**Adjusting the share of Te replaced by Se to give MgZnCd2Te4 (I-4) a chosen lattice parameter a**

The question here is at which share of Te replaced by Se the lattice parameter a of MgZnCd2Te4 (I-4) reaches 5.923 Å, within 0.020 Å. Calculations with PBEsol in VASP answer it. One thing to be aware of is that the setting cannot be varied freely. Runs are possible at 0, 25, 50, 75 and 100 % and at no other values.

The first run, at 0 %, gives 6.367 Å. Starting at an extreme setting has a useful consequence here: the value was too high, so every remaining candidate lies on the same side. The next run used 25 % and returned 6.262 Å. Moving in the same direction was correct but did not go far enough. At 50 %, further along, the value is 6.152 Å. The direction was right and the step too small, so the next run goes further, to 100 %, with the result 5.936 Å. This is close enough to the target of 5.923 Å, and the search ends after four runs.